Selection of crystals of four elements by density

This entry searches 17 crystals of four elements for a density of 3.81 g/cm³, within 0.20 g/cm³. Each candidate is calculated in turn with PBEsol in Quantum ESPRESSO 7.5. For all candidates, the mean atomic mass is known in advance. It is listed here.

```json
[
  {"candidate": "Na2LiCuTe2", "structure": "P-6m2", "mean atomic mass (u)": 61.9},
  {"candidate": "V2GaInO8", "structure": "P-1", "mean atomic mass (u)": 34.5},
  {"candidate": "LiAl10CuO16", "structure": "P2/m", "mean atomic mass (u)": 21.3},
  {"candidate": "Ba2ZrTaO6", "structure": "Fm-3m", "mean atomic mass (u)": 64.3},
  {"candidate": "SnPb7Se4S4", "structure": "Cmmm", "mean atomic mass (u)": 125.8},
  {"candidate": "La2CdSnO6", "structure": "P2_1/c", "mean atomic mass (u)": 60.5},
  {"candidate": "NbSi2Ge2C", "structure": "P3m1", "mean atomic mass (u)": 51.1},
  {"candidate": "Al8SbAs2P5", "structure": "R3m", "mean atomic mass (u)": 40.1},
  {"candidate": "HfSiSn2O8", "structure": "I-4", "mean atomic mass (u)": 47.7},
  {"candidate": "RbLiBi2O6", "structure": "R3", "mean atomic mass (u)": 60.6},
  {"candidate": "Sr3TiNb2O9", "structure": "P-3m1", "mean atomic mass (u)": 42.7},
  {"candidate": "CdSnPbTe3", "structure": "Cm", "mean atomic mass (u)": 136.9},
  {"candidate": "Zr2Hf2CN3", "structure": "Cm", "mean atomic mass (u)": 74.2},
  {"candidate": "CaCdC2O6", "structure": "R-3", "mean atomic mass (u)": 27.3},
  {"candidate": "RbKCu2O4", "structure": "Amm2", "mean atomic mass (u)": 39.5},
  {"candidate": "Al3NiRhRu", "structure": "P4mm", "mean atomic mass (u)": 57.3},
  {"candidate": "GeSn3Te3Se", "structure": "R3m", "mean atomic mass (u)": 111.3}
]
```

Within crystals of four elements, the density is mostly higher where the mean atomic mass is higher. Earlier results show this trend. It guides which candidate comes next.

The search starts with GeSn3Te3Se. The result is 6.31 g/cm³.

Above the target. The search turns to Zr2Hf2CN3, whose mean atomic mass is 74.2 u, a lower value. Its result is 10.42 g/cm³.

The result for Zr2Hf2CN3 moved away from the target, against the rule of thumb. The mean atomic mass is not all that counts. Since the result is above the target, we pick LiAl10CuO16, with a lower mean atomic mass of 21.3 u. Result: 3.89 g/cm³.

This crystal is the one sought. The search ends.